### Finding the strain along [001] under uniaxial stress at which IrO2 (rutile) reaches a given uniaxial stress

Using SevenNet 0.13.0 and SevenNet-0, we sought the strain along [001] under uniaxial stress at which the uniaxial stress of IrO2 (rutile) comes to 6.7 GPa, with a tolerance of 0.7 GPa. No setting other than -3, -1.5, +1.5 and +3 % can be run.

The run at −1.5 % comes first and gives −3.3 GPa.
With the value too low and given that more stretching needs more tensile stress, the search continues at +3 %: 6.8 GPa.
The target, 6.7 GPa, is met within tolerance, and the search ends.
Interpolation between the runs gives about +2.96 % for exactly 6.7 GPa.